This search goes through 16 films that contain cadmium, one at a time, until one shows an electron affinity of 4.358 eV within 0.070 eV. Method: LDA in GPAW. The crystal structures had been relaxed with PBEsol before these calculations. The candidates, with band gap as known from earlier calculations:

```
candidate            crystal structure                     film  band gap (eV)
Mg4CdO5(10-10)                       –  14 Å, Cd at the surface           1.43
Cd3Hg2Ge5N10(11-20)                  –   8 Å, Hg at the surface           0.33
CdHgTeS(11-20)                    P3m1                    6.6 Å           1.33
ZnCdO2(010)                     Pmc2_1                   12.0 Å           0.45
MgZnCdTe3(10-10)                P6_3mc                    7.7 Å           1.63
CdTe(10-10)                   wurtzite                   15.8 Å           0.99
MgZn2CdTe4(010)                     Cm                   11.0 Å           1.66
CdGeAsP(11-20)                     R3m                    8.2 Å           0.41
Cd2PI(11-20)                       R3m                    6.5 Å           1.50
CdSe(110)                  zinc blende                    4.3 Å           1.76
SrZnCdAs2(11-20)                  P3m1                    8.6 Å           0.47
ZnBe2CdTe3Se(010)                   Cm                    8.2 Å           2.18
CdBiS2Cl(001)                     Pnma                   18.8 Å           0.89
MgCdTe2(110)                     I-42d                   11.4 Å           1.78
CdO(11-20)                    wurtzite                    3.6 Å           1.22
CdPbS2(100)                     Pmn2_1                    5.8 Å           0.68
```

For films that contain cadmium, earlier calculations found a smaller electron affinity mostly where the band gap is larger. The next candidate is picked on that basis. First candidate: CdTe(10-10), with an electron affinity of 4.458 eV. Since the value is too high, CdO(11-20) is tried next for its larger band gap of 1.22 eV. It gives 4.756 eV. Contrary to the rule of thumb, CdO(11-20) moved away from the target, so the band gap is not all that matters. The search continues. Since the value is too high, MgZnCdTe3(10-10) is tried next for its larger band gap of 1.63 eV. It gives 3.946 eV. Following a straight line through the last two results, a band gap of about 1.42 eV should fit. Mg4CdO5(10-10), with 1.43 eV, is the nearest remaining and gives 4.406 eV. That matches the target of 4.358 eV within the tolerance. Search done after four runs.